Which of the crystals that contain silicon has the wanted minimum direct gap

Question: which of 10 crystals that contain silicon has a minimum direct gap of 5.85 eV, within 0.20 eV? Method: WC in SIESTA, one candidate per run.

The mean atomic mass of each candidate is already known and listed below.

| candidate | structure | mean atomic mass (u) |
|---|---|---|
| HfSi2GeO8 | I-4m2 | 36 |
| Si4Sn | Cm | 46 |
| CaSiO3 | cubic perovskite | 23 |
| Si3Ge | P-4m2 | 39 |
| SiO2 | P6_222 | 20 |
| Hf3Si3N8 | Pm | 52 |
| ZrSiO4 | I4_1/amd | 31 |
| In4SiO8 | C2/m | 47 |
| Y6ZnSiN8 | Pm | 46 |
| HfSiO4 | I-4m2 | 45 |

The choice is guided by earlier results for crystals that contain silicon. In these, a higher mean atomic mass mostly comes with a smaller minimum direct gap.

The first run is for Y6ZnSiN8. Its minimum direct gap is 1.17 eV. The result is below the target. The next candidate should have a lower mean atomic mass. SiO2, at 20 u, gives 5.84 eV. This is within tolerance. The search ends with SiO2, at 5.84 eV, after two runs.